Selecting from crystals that contain hafnium by Young's modulus

Among 9 crystals that contain hafnium, we look for a Young's modulus of 274.0 GPa, to within 10.0 GPa, running AM05 in SIESTA 5.4.2 for one candidate after another. Each candidate's volume per atom, known from earlier calculations, is shown in the table.

```json
[
  {"candidate": "HfO2 (rutile)", "volume per atom (Å³)": 12.4},
  {"candidate": "HfN (rock salt)", "volume per atom (Å³)": 11.4},
  {"candidate": "HfCu (CsCl type)", "volume per atom (Å³)": 16.2},
  {"candidate": "HfC (rock salt)", "volume per atom (Å³)": 12.2},
  {"candidate": "HfAu (CsCl type)", "volume per atom (Å³)": 18.8},
  {"candidate": "HfRu2Sn (Heusler)", "volume per atom (Å³)": 16.2},
  {"candidate": "HfSF2 (P4/mmm)", "volume per atom (Å³)": 20.5},
  {"candidate": "HfSi2 (Fddd)", "volume per atom (Å³)": 15.6},
  {"candidate": "Ba2ZrHfO6 (P4/mmm)", "volume per atom (Å³)": 14.6}
]
```

Guiding the choice is a trend from earlier results for crystals that contain hafnium: those with a larger volume per atom mostly have a lower Young's modulus.

A first calculation, for HfN, returns 420.9 GPa.

Too high. Turning to a larger volume per atom, the next candidate is Ba2ZrHfO6 (14.6 Å³), which gives 253.5 GPa.

Too low. Turning to a smaller volume per atom, the next candidate is HfO2 (12.4 Å³), which gives 277.1 GPa.

With a result matching 274.0 GPa, this crystal is the one looked for. It took three runs.